Using PBE in SIESTA, we calculate the net spin moment per atom of 11 crystals of space group P3m1 one at a time until one comes to 1.66 μB, within 0.05 μB. We take the structures as relaxed with PBEsol, a separate method from the one behind the tabulated values. The following table collects the density of states near the Fermi level of the candidates, as found in earlier calculations.

| candidate | DOS within 0.2 eV of the Fermi level (states/eV per atom) |
|---|---|
| Fe3CoAu2 | 1.2 |
| HfTiCrN3 | 0.4 |
| AlCoAu | 0.7 |
| InCoNi | 1.0 |
| Fe3Ni2Rh | 0.8 |
| FeCoPt | 1.1 |
| AlCoAg | 0.8 |
| La2YTiO6 | 0.2 |
| FeNiSbBr | 1.3 |
| AlCoCu | 0.8 |
| FeNi4Pt | 1.4 |

In earlier results for crystals of space group P3m1, candidates with a higher density of states near the Fermi level have mostly had a larger net spin moment per atom, which points the search in a useful direction. The search begins with HfTiCrN3, which gives 0.31 μB. That is too low, so next we take a crystal with a higher density of states near the Fermi level: Fe3CoAu2, whose density of states near the Fermi level is 1.2 states/eV per atom. It gives 1.66 μB. Since the result lies within the tolerance, this is the crystal sought and no further candidates need checking.